We ask which of 15 crystals that contain carbon has a maximum zone-centre phonon frequency without LO shift of 2017 cm⁻¹, within 60 cm⁻¹, and calculate the maximum zone-centre phonon frequency without LO shift one candidate at a time with PBEsol in GPAW. Each candidate already has a calculated mean nearest-neighbour distance, shown in the table.

<table>
<tr><th>candidate</th><th>structure</th><th>mean nearest-neighbour distance (Å)</th></tr>
<tr><td>MoSiC2</td><td>P6_3mc</td><td>1.93</td></tr>
<tr><td>ZrHfCN</td><td>P4/mmm</td><td>2.29</td></tr>
<tr><td>Si3GeC4</td><td>P3m1</td><td>1.90</td></tr>
<tr><td>SnCN2</td><td>R-3m</td><td>1.56</td></tr>
<tr><td>ScNbC2</td><td>R-3m</td><td>2.23</td></tr>
<tr><td>Ti3AuC</td><td>Pm-3m</td><td>2.24</td></tr>
<tr><td>TaGaC2</td><td>P6_3mc</td><td>2.02</td></tr>
<tr><td>MgGaHC</td><td>P4/mmm</td><td>2.19</td></tr>
<tr><td>CdCN2</td><td>R-3m</td><td>1.51</td></tr>
<tr><td>MgScHC</td><td>P4/mmm</td><td>2.15</td></tr>
<tr><td>Sr6TeCN2</td><td>P4/mmm</td><td>2.70</td></tr>
<tr><td>CaGeCS</td><td>Pmm2</td><td>2.18</td></tr>
<tr><td>ScGaCdC2</td><td>P-4m2</td><td>2.31</td></tr>
<tr><td>SiC</td><td>P-3m1</td><td>1.82</td></tr>
<tr><td>SiC</td><td>Amm2</td><td>1.79</td></tr>
</table>

The choice follows a trend in earlier results for crystals that contain carbon: a larger mean nearest-neighbour distance usually comes with a lower maximum zone-centre phonon frequency without LO shift.

1. Sr6TeCN2 comes first and gives 451 cm⁻¹.
2. The result falls short of the target. We therefore pick SnCN2, whose mean nearest-neighbour distance is smaller at 1.56 Å, and obtain 1881 cm⁻¹.
3. Since the value lies below the target, we choose a smaller mean nearest-neighbour distance and calculate CdCN2 (1.51 Å), which gives 2028 cm⁻¹.

With this result the search finds its crystal and stops after three runs.